# Adjusting the pressure to obtain the required mean nearest-neighbour distance in AgAsSe2 (R-3m)

The question addressed here is which pressure gives AgAsSe2 (R-3m) a mean nearest-neighbour distance of 2.7122 Å, to within 0.0010 Å. Runs are carried out with PBEsol in VASP. Only the settings 0, 0.5, 1, 1.5 and 2 GPa are available for these runs.

Run one is made at 0 GPa and gives 2.7267 Å.

The value so far is too high. Since pressure usually brings the atoms closer together, the next setting lies on the side this indicates, and 1 GPa gives 2.7165 Å.

On a linear estimate from the two most recent runs, the target lies near 1.42 GPa. A run at 1.5 GPa, the nearest available setting, gives 2.7115 Å.

The result is within tolerance, which concludes the search.